## Tuning the volume per atom of Ba2SrHf3O9 (P4/mmm) by pressure

Target: a volume per atom of 13.99 Å³ for Ba2SrHf3O9 (P4/mmm), within 0.02 Å³. Setting varied: pressure. Method: r2SCAN in VASP. For this question, the choice is limited to 0, 1.5, 3, 4.5 and 6 GPa, since those are the only settings at which runs are possible.

We start at 0 GPa. This gives 14.23 Å³. At this point the result is too high. It is known that pressure lowers the volume per atom. Following that, the next run uses 3 GPa, and the value there is 14.00 Å³. That result is close enough to the target, and the search ends.